Finding the pressure that gives Si5Ge2Sn3 (R3m) the wanted lattice parameter a

We looked for the pressure at which the lattice parameter a of Si5Ge2Sn3 (R3m) comes to 3.9538 Å, give or take 0.0070 Å. All runs were done with PET-OMat-S in UPET 0.3.1. Runs exist for 0, 1.5, 3 and 6 GPa and for no other settings.

Starting at 0 GPa, we get 4.0999 Å.
So far the result is too high. We know that pressure usually shortens the lattice parameters, so the search moves to 3 GPa. That run gives 4.0280 Å.
Drawing a straight line through the last two results puts the target near 6.1 GPa. The nearest setting we can use is 6 GPa, with a result of 3.9576 Å.
That is within the tolerance, so the search stops here.